For Si5SnC6 (Cm), the band gap should reach 1.685 eV, within 0.020 eV. The share of Si replaced by Ge needed is found with r2SCAN in GPAW 26.7.0. Calculations are available only at 0, 20, 60, 80 and 100 %.

The search starts at 80 %, which gives 1.562 eV. This is too low, and one run does not show which way to go, so a second run follows at 20 %. It gives 1.321 eV.

Since the last step went the wrong way, 100 %, on the other side, comes next and gives 1.677 eV. The result is within the tolerance, and no further run is needed.